The aim is to find the biaxial strain in the (001) plane at which Si3Ge2Sn (Imm2) reaches a mean nearest-neighbour distance of 2.455 Å, to within 0.001 Å. We use PBE calculations, run in Quantum ESPRESSO 7.5. The settings we can compute are limited to -1, -0.5, 0, +0.5 and +1 %.

The first run, at 0 %, gives 2.461 Å. The value so far is too high. Since stretching a crystal usually moves its atoms apart, the next setting to try is -1 %, which gave 2.450 Å. Drawing a straight line through the last two results puts the target at about -0.55 %. We run at -0.5 %, the closest setting available, and get 2.455 Å. This is close enough to the target of 2.455 Å, and the search ends after three runs.

To keep things easy to follow, all runs are collected below in the order they were done.

```json
[
  {"strain (%)": 0, "mean nearest-neighbour distance (Å)": 2.461},
  {"strain (%)": -1, "mean nearest-neighbour distance (Å)": 2.450},
  {"strain (%)": -0.5, "mean nearest-neighbour distance (Å)": 2.455}
]
```